At which strain along [001] under uniaxial stress does the mean nearest-neighbour distance of Ba2SrIrO6 (Fm-3m) come to 2.2006 Å, within 0.0010 Å? Calculations with PET-OMat-S, run in UPET, are used to answer this. Runs can be performed at the following settings only: -3, -2, -1 and 0 %.

The search begins at -1 %, which gives 2.2083 Å.
The value so far is too high. Since stretching a crystal usually moves its atoms apart, -3 % was run next. It gave 2.1917 Å.
A straight line through the last two runs reaches the target at about -1.9 %. The nearest available setting, -2 %, gives 2.2000 Å.
This is close enough to the target. The search was completed in three runs.